**Finding the biaxial strain in the (0001) plane that gives Zn2TeSe (R3m) a chosen density**

Here the biaxial strain in the (0001) plane serves as the setting to be tuned. The goal is a density of 5.15 g/cm³ for Zn2TeSe (R3m), within 0.01 g/cm³, as calculated with PET-OMat-S in UPET. Runs could be carried out at 0, +0.5, +1 and +1.5 % and at no other setting.

The initial setting is +1 %. It gives 5.19 g/cm³. It is known that stretching a crystal usually lowers its density. With the current value too high, this fixes the side on which the next setting lies. The run at +1.5 % gave 5.15 g/cm³. This result lies within the tolerance, so the search ends here.